**Finding the share of Sb replaced by As that gives Al2Ga2InSb5 (Cm) a chosen density**

The question is which share of Sb replaced by As brings the density of Al2Ga2InSb5 (Cm) to 4.644 g/cm³, within 0.020 g/cm³. Calculations with SevenNet-l3i5 in SevenNet 0.13.0 answer it. Runs are possible only at 0, 20, 60, 80 and 100 %.

First setting: 100 %. Result: 4.561 g/cm³.

The first setting lay at the edge of the range. The resulting value was too low. The search could only continue in one direction. It continued with 80 %. The value there is 4.633 g/cm³. This is within the tolerance. The search ends.